Problem: which of 11 bromine-doped crystals has a substitution energy of 1.40 eV, within 0.20 eV? The substitution energy is calculated for one candidate at a time with PBEsol in the unnamed plane-wave code. From earlier calculations we already have the distance to the site's neighbours for every candidate:

| candidate | crystal structure | defect | mean distance to neighbours (Å) |
|---|---|---|---|
| Cd4Te3S | Pmm2 | Br-doped, cell of 32 atoms | 2.9080 |
| MnCdTe2 | Cm | Br-doped, cell of 32 atoms | 2.8063 |
| Nb3Se4 | P6_3/m | Br-doped, cell of 42 atoms | 2.7460 |
| Cu4SeO | P-43m | Br-doped, cell of 24 atoms | 2.2643 |
| PbO2 | P4_2/mnm | Br-doped, cell of 24 atoms | 2.6835 |
| BaScCuSe3 | Cmcm | Br-doped, cell of 36 atoms | 2.7726 |
| NaCrS2 | R-3m | Br-doped, cell of 28 atoms | 2.6883 |
| La2O3 | P-3m1 | Br-doped, cell of 45 atoms | 2.8107 |
| Sr2CrClO4 | Pbcm | Br-doped, cell of 32 atoms | 3.4714 |
| AlN | wurtzite | Br-doped, cell of 72 atoms | 2.4539 |
| Fe2SeO | Cmmm | Br-doped, cell of 32 atoms | 2.3567 |

Earlier results for bromine-doped crystals show that those with a larger distance to the site's neighbours mostly have a lower substitution energy. This guides the choice of the next candidate. The first candidate is Br-doped Nb3Se4, whose substitution energy comes out as 1.02 eV. To bring the value up, the next candidate has a smaller distance to the site's neighbours: Br-doped NaCrS2 (2.6883 Å). It returns 0.82 eV. Here the rule of thumb fails: Br-doped NaCrS2 lies further from the target, so more than distance to the site's neighbours matters. The search proceeds. As the value falls short of the target, the next candidate should have a smaller distance to the site's neighbours. This is Br-doped PbO2, at 2.6835 Å, which gives 1.30 eV. Here we have found the crystal in question, and no further run is needed.